Search among crystals of space group P3m1 for a given maximum zone-centre phonon frequency without LO shift

This search goes through 9 crystals of space group P3m1, one at a time, until one shows a maximum zone-centre phonon frequency without LO shift of 781.28 cm⁻¹ within 20.00 cm⁻¹. Method: PET-OMat-S in UPET. Each candidate is listed with its mean atomic mass, which is already known.

```
candidate    mean atomic mass (u)
ZrMo2CN2                     53.9
Hg8Se3S5                    125.1
NbWSi2C4                     47.6
In2SbP                       95.6
MgPb3Te2Se2                 132.4
AlBAsN                       31.7
Hf5NbCN5                     89.0
GaBSbP3                      49.2
BeCdTeSe                     82.0
```

For crystals of space group P3m1, earlier calculations found a lower maximum zone-centre phonon frequency without LO shift mostly where the mean atomic mass is higher. The next candidate is picked on that basis. The first candidate is Hf5NbCN5. Its maximum zone-centre phonon frequency without LO shift comes out as 614.96 cm⁻¹. Since the value is too low, ZrMo2CN2 is tried next for its lower mean atomic mass of 53.9 u. It gives 630.75 cm⁻¹. That is below the target, so the next candidate should have a lower mean atomic mass: AlBAsN, whose mean atomic mass is 31.7 u. It gives 811.65 cm⁻¹. The value lies above the target. A higher mean atomic mass is called for, and NbWSi2C4, at 47.6 u, gives 771.83 cm⁻¹. That matches the target of 781.28 cm⁻¹ within the tolerance. Search done after four runs.